The task is to find which of 12 crystals of space group Pm has a minimum direct gap of 3.8 eV, within 0.1 eV. The minimum direct gap is calculated for one candidate at a time with mBJ in VASP. A prior relaxation with PBE provided the crystal structures for these calculations. The mean atomic mass of each candidate is already known and is listed below.

<table>
<tr><th>candidate</th><th>mean atomic mass (u)</th></tr>
<tr><td>Al3BAs4</td><td>49</td></tr>
<tr><td>MgZn2CdO4</td><td>41</td></tr>
<tr><td>Si2GeSnO8</td><td>31</td></tr>
<tr><td>GaIn5As6</td><td>91</td></tr>
<tr><td>AlGa2InAs4</td><td>73</td></tr>
<tr><td>ScAlGa2N4</td><td>33</td></tr>
<tr><td>GaIn3As4</td><td>89</td></tr>
<tr><td>WSnO5</td><td>55</td></tr>
<tr><td>Si5GeN8</td><td>23</td></tr>
<tr><td>Si2Ge3SnN8</td><td>36</td></tr>
<tr><td>MgSnO2</td><td>44</td></tr>
<tr><td>CdSnO2</td><td>66</td></tr>
</table>

Earlier results for crystals of space group Pm show that those with a higher mean atomic mass mostly have a smaller minimum direct gap. The search uses this to choose the next candidate.

For AlGa2InAs4, the first candidate, the result is 0.9 eV. The result lies below the target. Next is Si2GeSnO8, whose mean atomic mass of 31 u is lower, and the calculation gives 3.7 eV. This crystal meets the target of 3.8 eV, found after two runs.